# Screening crystals of space group P6_3/mmc for a target maximum zone-centre phonon frequency without LO shift

The search covers 13 crystals of space group P6_3/mmc. The target is a maximum zone-centre phonon frequency without LO shift of 730.33 cm⁻¹ with a tolerance of 30.00 cm⁻¹, and each candidate is calculated singly with PBE in the unnamed code. Earlier calculations give the volume per atom of each candidate. The values are listed below.

```
candidate	volume per atom (Å³)
BaTiO3	13.47
Cu3Pt2	16.24
HfTiSi	16.78
BaHfS3	25.65
LiScO2	12.69
GaInSe3	25.89
GaInO3	11.97
TaInS2	21.58
LiGaO2	11.14
Zr4AlN3	14.29
TiGe	21.70
GaInTe3	33.23
SrAuAs	25.39
```

Earlier results for crystals of space group P6_3/mmc show that the volume per atom and the maximum zone-centre phonon frequency without LO shift mostly move in opposite directions. This trend guides the choice of candidates.

The first candidate is GaInSe3. Its maximum zone-centre phonon frequency without LO shift comes out as 244.17 cm⁻¹.

Too low a value calls for a smaller volume per atom. The candidate LiScO2, with 12.69 Å³, is calculated next and gives 905.13 cm⁻¹.

Drawing a straight line through the two latest results gives a volume per atom of roughly 16.18 Å³. Among those left, Cu3Pt2 lies nearest, at 16.24 Å³. It yields 206.60 cm⁻¹.

A straight line through the last two results puts the target at a volume per atom of about 13.58 Å³. Of the remaining candidates, BaTiO3 comes nearest, with 13.47 Å³. It gives 741.07 cm⁻¹.

This crystal is therefore the one sought, and the search ends.